Calculations with PBE in GPAW 26.7.0 are used to find at which biaxial strain in the (0001) plane the strain normal to the plane of MnSe (R-3m) comes to 1.037 %, within 0.200 %. Runs could be performed at -2, -1, +1 and +2 % and at no other settings.

The search begins at +2 %, which gives -1.782 %.

The value so far was too low. Since a crystal that is stretched in a plane usually gets thinner across it, the next run moved to +1 %, which gave -0.897 %.

A straight line through the last two runs reaches the target at about -1.2 %. The nearest available setting is -1 %, which gives 0.913 %.

Since this is within the tolerance of the target value, the search was complete after three runs.